Among 15 films that contain cadmium, we looked for an ionisation energy of 5.87 eV to within 0.04 eV, calculating one candidate at a time with PBE in GPAW. Structure relaxation had been done in advance, with PBEsol.

The table below lists the band gap of each candidate, taken from earlier calculations.

<table>
<tr><th>candidate</th><th>crystal structure</th><th>film</th><th>band gap (eV)</th></tr>
<tr><td>Cd4TeSe3(10-10)</td><td>–</td><td>15 Å, Te at the surface</td><td>0.65</td></tr>
<tr><td>BeCdSeS(11-20)</td><td>R3m</td><td>5.8 Å</td><td>2.30</td></tr>
<tr><td>Cd2SeS(11-20)</td><td>R-3m</td><td>7.8 Å</td><td>0.17</td></tr>
<tr><td>MgCdS2(110)</td><td>P4/mmm</td><td>15.9 Å</td><td>0.32</td></tr>
<tr><td>CdS(110)</td><td>zinc blende</td><td>6.2 Å</td><td>1.78</td></tr>
<tr><td>CdHgTeS(11-20)</td><td>P3m1</td><td>6.6 Å</td><td>1.41</td></tr>
<tr><td>Zn2CdTe3(100)</td><td>I-4m2</td><td>11.0 Å</td><td>1.54</td></tr>
<tr><td>Cd3TeSe2(11-20)</td><td>P3m1</td><td>8.8 Å</td><td>1.42</td></tr>
<tr><td>CdSnAs2(110)</td><td>I-42d</td><td>8.6 Å</td><td>0.63</td></tr>
<tr><td>Cd3Se2S(10-10)</td><td>–</td><td>11 Å, S at the surface</td><td>1.34</td></tr>
<tr><td>Cd3Hg2Ge5N10(11-20)</td><td>–</td><td>8 Å, Hg at the surface</td><td>0.33</td></tr>
<tr><td>CdHgSeS(11-20)</td><td>R3m</td><td>8.5 Å</td><td>1.08</td></tr>
<tr><td>In2CdSe4(101)</td><td>I-42m</td><td>15.5 Å</td><td>0.90</td></tr>
<tr><td>CdZnS2(11-20)</td><td>P3m1</td><td>7.9 Å</td><td>2.20</td></tr>
<tr><td>CdSnAsP(11-20)</td><td>R3m</td><td>8.5 Å</td><td>0.41</td></tr>
</table>

Among films that contain cadmium, a larger band gap had mostly gone with a higher ionisation energy in earlier results, and we chose candidates accordingly.

The search began with CdHgTeS(11-20). Its ionisation energy was 5.54 eV. The value was below the target. We moved to a larger band gap and took CdS(110) (1.78 eV), which gave 5.85 eV. It was within the tolerance, so this crystal was the one sought and the search stopped.